### Selecting a crystal by minimum direct gap from crystals of space group Imm2

Which of 8 crystals of space group Imm2 has a minimum direct gap of 1.55 eV, within 0.03 eV? The minimum direct gap is calculated with PBE in CP2K 2026.2, one candidate at a time. Relaxation of the crystal structures was done first, with PBE+D3(BJ).

The mean atomic mass of the candidates, known in advance, is listed below.

| candidate | mean atomic mass (u) |
|---|---|
| WMo3S8 | 60.7 |
| WMoTeSe3 | 107.4 |
| WSeS | 98.3 |
| MoSeS | 69.0 |
| W2TeS3 | 98.6 |
| WMoTe2Se2 | 115.5 |
| W3MoS8 | 75.3 |
| W3MoSe8 | 106.6 |

Earlier results for crystals of space group Imm2 show that those with a higher mean atomic mass mostly have a smaller minimum direct gap. This guides the choice among the candidates. The search starts with WSeS, which gives 1.38 eV. This is too low, so the next candidate has a lower mean atomic mass: W3MoS8, at 75.3 u. It gives 1.56 eV. Its result meets the target of 1.55 eV within the tolerance, and the search among the crystals ends.